Locating a crystal with a set Young's modulus among crystals that contain titanium

Objective: a Young's modulus of 179.7 GPa ± 10.0 GPa among 10 crystals that contain titanium. Method: PET-OMat-S in UPET, one candidate per run. Earlier calculations give the following values of formation energy for the candidates.

```
candidate     structure  formation energy (eV/atom)
Ti3IrSi4             Pm                     -0.6299
TiW2CN2           P-6m2                     -0.8117
HfTiCuSb3          Pmm2                     -0.3047
TiAl2Rh            R-3m                     -0.4444
Hf4Ti3IrSi8          Pm                     -0.6942
TiWN             Pmn2_1                     -0.8599
ScTiN2           P4/mmm                     -1.8562
TiAl3Co4          Im-3m                     -0.5785
Ti4Ta2CrAlC4      P-6m2                     -0.6279
Ti4AlInC2         P-6m2                     -0.7173
```

Earlier results for crystals that contain titanium show that those with a higher formation energy mostly have a lower Young's modulus. This guides the choice of candidates. Run 1: ScTiN2, 389.6 GPa. Since the result is above target, TiWN is chosen for its higher formation energy of -0.8599 eV/atom. It gives 326.9 GPa. The result is too high. TiAl2Rh, with a higher formation energy (-0.4444 eV/atom), follows and gives 108.5 GPa. A straight line through the last two results puts the target at a formation energy of about -0.5799 eV/atom. Of the remaining candidates, TiAl3Co4 (-0.5785 eV/atom) is nearest. It gives 185.1 GPa. That matches the target of 179.7 GPa, so this crystal is the one sought. The search is complete after four runs.